This entry looks for a band gap of 3.04 eV, to within 0.10 eV, among 11 crystals that contain nitrogen, calculating one candidate at a time with BLYP in Quantum ESPRESSO. Before these calculations, all crystal structures had been relaxed with r2SCAN.

The mean atomic mass of each candidate is already known and is listed below.

| candidate | mean atomic mass (u) |
|---|---|
| TaNb4N5 (C2/m) | 62.3 |
| Hf4NbN5 (I4/mmm) | 87.7 |
| Ge2SiN4 (P2_1/m) | 32.8 |
| ZrN (rock salt) | 52.6 |
| TaNbN2 (Pc) | 75.5 |
| TaN (I4_1md) | 97.5 |
| AlGa2N3 (P3m1) | 34.7 |
| SiGe5N8 (Pm) | 35.9 |
| ScAlN2 (R3m) | 25.0 |
| ZrTiN2 (R-3m) | 41.8 |
| Hf2TaNbN4 (P3m1) | 85.9 |

For crystals that contain nitrogen, past results show a higher mean atomic mass usually together with a smaller band gap. Candidates are picked accordingly.

First candidate: AlGa2N3, with a band gap of 2.46 eV. The result lies below the target, so the search moves to a lower mean atomic mass. ScAlN2, at 25.0 u, gives 3.16 eV. The two most recent results, joined by a straight line, point to a mean atomic mass of roughly 26.7 u. Ge2SiN4, with 32.8 u, is the nearest remaining candidate, and its calculation gave 3.01 eV. That matches the target within tolerance, and the search ends with this crystal.